We want the biaxial strain in the (010) plane at which Nb7MoN8 (Pmm2) has a density of 8.183 g/cm³, to within 0.010 g/cm³. The runs below use MACE-MPA-0 in MACE 0.3.16. For this question, the choice is limited to 0, +0.8, +1.6 and +2.4 %, since those are the only settings at which runs are possible.

Starting at +1.6 %, we obtain 8.024 g/cm³. The current value is too low, and stretching a crystal usually lowers its density. This points to 0 % as the next setting. The run gives 8.180 g/cm³. That meets the target within the tolerance, which ends the search after two runs.